Runs with PET-OMat-S in UPET determine at which pressure the change in volume per atom of Hf3GeO8 (Cmmm) comes to -3.9 %, within 0.2 %. Only the settings 3, 6, 9 and 12 GPa are accessible to the calculations.

At 6 GPa, the first run yields -2.4 %. Since the value is too high and one point gives no direction, 3 GPa is tried next, giving -1.2 %. By linear estimate from the last two runs, the target lies at about 9.8 GPa. The run at 9 GPa, the nearest setting available, gives -3.5 %. The direction was right, the step too short. A run further on, at 12 GPa, gives -4.5 %. The target of -3.9 % lies between the results for 9 GPa and 12 GPa, which are neighbouring settings, yet neither result is within tolerance. The search ends without a match. The nearest result, -3.5 %, comes from 9 GPa. Linear interpolation places the target at about 10.2 GPa.